## Determination of the biaxial strain in the (001) plane that gives CsAgO (I4/mmm) a specified density

The question considered here is the biaxial strain in the (001) plane at which CsAgO (I4/mmm) attains a density of 4.93 g/cm³, with a tolerance of 0.01 g/cm³. Calculations with PBE, carried out in the unnamed code, are used to answer it. Calculations are available only at -2, -1, 0, +1 and +2 %.

The search begins at 0 %, where the result is 4.99 g/cm³. The value obtained so far is too high. Since stretching a crystal usually lowers its density, the next setting is +2 %, which gives 4.87 g/cm³. A linear estimate from the last two runs places the target at about +1.0 %. The run is made at +1 %, the nearest available setting, and gives 4.93 g/cm³. This satisfies the tolerance. The search therefore ends, having required three runs in total.